Target: density of 17.043 g/cm³ for W3Mo (P2/m), within 0.010 g/cm³. Setting to vary: strain along [100] under uniaxial stress. Calculations with EAM in LAMMPS. We can compute at -1.5, -0.75, 0, +0.75 and +1.5 % and at no other settings.

First calculation at +0.75 % gives 16.880 g/cm³.

So far the value is too low. We know that stretching a crystal usually lowers its density. That points to -0.75 %, which gives 16.989 g/cm³.

A line through the last two points hits the target near -1.49 %. Closest option is -1.5 %. Got 17.046 g/cm³.

That is within the tolerance. We stop here.